Searching films that contain selenium for a target ionisation energy

Which of 10 films that contain selenium has an ionisation energy of 5.0 eV, within 0.1 eV? We calculate the ionisation energy for one candidate at a time, with PBE in GPAW. These calculations start from structures that were already relaxed with PBEsol.

The band gap of every candidate is already known from earlier calculations. Here they are.

```
candidate	crystal structure	film	band gap (eV)
Sb2Te2Se(010)	C2/m	8.4 Å	0.46
Mg2Zn2TeSe3(11-20)	–	8 Å, Te at the surface	2.42
Te8Se(100)	C2	14.8 Å	0.53
SnPb3Te2Se2(100)	C2/m	21.6 Å	0.22
ScTlSe2(11-20)	R-3m	3.9 Å	1.98
AlCuSe2(110)	I-42d	7.9 Å	1.37
PtTeSe(11-20)	P3m1	3.9 Å	0.33
Cd3TeSe2(10-10)	–	11 Å, Te at the surface	0.84
ZnCdSe2(11-20)	P3m1	8.3 Å	1.81
Zn2SeS(11-20)	R3m	3.9 Å	2.93
```

The choice follows a trend seen in earlier results for films that contain selenium. In these crystals, the ionisation energy mostly rises with the band gap. A larger band gap usually means a higher ionisation energy. The first candidate is Zn2SeS(11-20). Its ionisation energy comes out at 5.9 eV. That is too high. So the next crystal should have a smaller band gap. We pick ZnCdSe2(11-20), with 1.81 eV. It gives 5.8 eV. The result is above the target. We turn to a crystal with a smaller band gap: Cd3TeSe2(10-10), at 0.84 eV. Its result is 5.0 eV. The result is within the tolerance of the target value. This crystal is the answer.